Among 12 films that contain manganese, we seek one with a surface energy of 3.562 J/m² to within 0.100 J/m², calculating the surface energy with PBEsol in GPAW for one candidate at a time.

Earlier calculations provide the mean nearest-neighbour distance for every candidate, as summarised in the following table.

```
candidate       crystal structure    film  mean nearest-neighbour distance (Å)
MnCdCoSi(110)                P4mm   7.8 Å                               2.4196
BaMn2Sb2(101)              I4/mmm   8.4 Å                               2.6680
RbMnSb(100)                P4/nmm   6.9 Å                               2.8683
MnAu2(110)                 I4/mmm   9.4 Å                               2.7355
V2MnCo(110)                P4/mmm   8.1 Å                               2.3811
NbMn(010)                    Cmmm   6.7 Å                               2.5465
MnTe(110)               rock salt   3.9 Å                               2.6697
MnGa(001)                   P2_13   4.7 Å                               2.4537
MnFe(110)               CsCl type   5.9 Å                               2.3687
Mn2AlB2(100)                 Cmmm   7.2 Å                               2.0018
MnZnSe2(11-20)               P3m1   4.0 Å                               2.3946
LaMn2Ge2(101)              I4/mmm  11.3 Å                               2.5235
```

Earlier results for films that contain manganese indicate that those with a larger mean nearest-neighbour distance mostly have a lower surface energy, and this trend guides the choice of candidates.

For the first candidate, MnAu2(110), the calculated surface energy is 1.228 J/m².

The result is below the target, so MnFe(110), with a smaller mean nearest-neighbour distance of 2.3687 Å, is calculated next and gives 3.148 J/m².

With the value too low, a smaller mean nearest-neighbour distance is sought, and Mn2AlB2(100) (2.0018 Å) is selected. It returns 3.548 J/m².

This crystal thus satisfies the target, and the search ends after three runs in total.